Among 8 crystals that contain copper, the one with a minimum direct gap of 1.335 eV, within 0.090 eV, is sought. The minimum direct gap is calculated for one candidate at a time with PBE in Quantum ESPRESSO. The following table lists the formation energy of the candidates as determined in earlier calculations.

| candidate | structure | formation energy (eV/atom) |
|---|---|---|
| Li2Al3CuO6 | C2/m | -2.357 |
| Rb3CuO2 | R-3c | -0.985 |
| CuBr | zinc blende | -0.305 |
| CuBiF4 | R-3m | -1.777 |
| CuAgBr2 | P3m1 | -0.350 |
| LaYCu2O4 | C2/m | -2.340 |
| RbCuTe | P4/nmm | -0.471 |
| KZrCuS3 | Cmcm | -1.295 |

In earlier results for crystals that contain copper, the formation energy and the minimum direct gap mostly change in opposite directions. This relation, limited to crystals that contain copper, served as a guide in the search.

The first candidate is KZrCuS3, for which a minimum direct gap of 0.626 eV is obtained. With the result below the target, CuBiF4 is selected next for its lower formation energy of -1.777 eV/atom. This yields 0.795 eV. A crystal with a lower formation energy is required because the result lies below the target. LaYCu2O4, with a formation energy of -2.340 eV/atom, is calculated next and gives 2.625 eV. A formation energy between -2.340 eV/atom and -1.777 eV/atom is indicated by the search rule together with the results obtained so far. Since no untried candidate has a formation energy within these bounds, no further calculations were carried out. The closest result, 0.795 eV, was obtained for CuBiF4.